Task: among 11 point defects in crystals that contain beryllium, find one with a substitution energy of 4.079 eV, within 0.200 eV. The substitution energy is calculated one candidate at a time with SevenNet-0 in SevenNet.

Below, the distance to the site's neighbours of each candidate, taken from earlier calculations.

```
candidate	crystal structure	defect	mean distance to neighbours (Å)
Be3CdSeS3	P3m1	Sb-doped, cell of 32 atoms	2.331
BeCdTeSe	P3m1	Sb-doped, cell of 36 atoms	2.585
Be3CuO4	Amm2	N-doped, cell of 32 atoms	1.724
KBe2BO3F2	R32	Ge-doped, cell of 36 atoms	1.773
ZnBe4Pd	F-43m	In-doped, cell of 24 atoms	2.691
BeCd2Te3	P3m1	Bi-doped, cell of 24 atoms	2.768
MgBe8CdCu2	P-4m2	Ni-doped, cell of 48 atoms	2.604
BeCo	CsCl type	Al-doped, cell of 32 atoms	2.358
CaBe2Ge2	P4/nmm	Al-doped, cell of 30 atoms	2.497
YTaBe2Si2	P-3m1	Lu-doped, cell of 24 atoms	2.936
ZnBe3O4	Amm2	Cl-doped, cell of 32 atoms	2.084
```

In earlier results on point defects in crystals that contain beryllium, distances to the site's neighbours and substitution energies mostly move in opposite directions: a larger distance to the site's neighbours, a lower substitution energy. That guides the choice.

1. In-doped ZnBe4Pd comes first, with a substitution energy of 1.040 eV.
2. Too low. A crystal with a smaller distance to the site's neighbours comes next: Cl-doped ZnBe3O4, at 2.084 Å. It gives 3.724 eV.
3. To bring the value up, the next candidate has a smaller distance to the site's neighbours: Ge-doped KBe2BO3F2 (1.773 Å). It returns 4.009 eV.

Done in three runs: this crystal is the one that was looked for.